Among 12 crystals of two elements, the search looks for a volume per atom of 22.59 Å³, within 0.80 Å³. Each candidate receives its own calculation with PBEsol in JDFTx. The following table lists the mean atomic mass of each candidate, which is already known.

| candidate | structure | mean atomic mass (u) |
|---|---|---|
| BaC2 | I4/mmm | 53.8 |
| AlCo | CsCl type | 43.0 |
| Li2O | antifluorite | 10.0 |
| HfO2 | fluorite | 70.2 |
| CO2 | I-42d | 14.7 |
| RbCl | rock salt | 60.5 |
| ZrO2 | fluorite | 41.1 |
| SiC | zinc blende | 20.0 |
| PbS | Cmcm | 119.6 |
| MgBr2 | CdI2 type | 61.4 |
| TiTe2 | CdI2 type | 101.0 |
| Na3P | P6_3/mmc | 25.0 |

Among crystals of two elements, a higher mean atomic mass mostly goes with a larger volume per atom, according to earlier results. The search uses this to choose candidates.

The search starts with TiTe2, whose volume per atom comes out at 25.57 Å³. That is too high, so the next candidate has a lower mean atomic mass: MgBr2, with a mean atomic mass of 61.4 u. It gives 27.53 Å³. Against the rule of thumb, MgBr2 lands further from the target. The mean atomic mass is not all that counts. Since the value lies above the target, the search picks AlCo, whose mean atomic mass of 43.0 u is lower. It gives 11.45 Å³. The last two results, joined by a straight line, point to a mean atomic mass of about 55.7 u. BaC2 (53.8 u) lies nearest and gives 22.38 Å³. The search ends here, after four runs, with this crystal as the answer.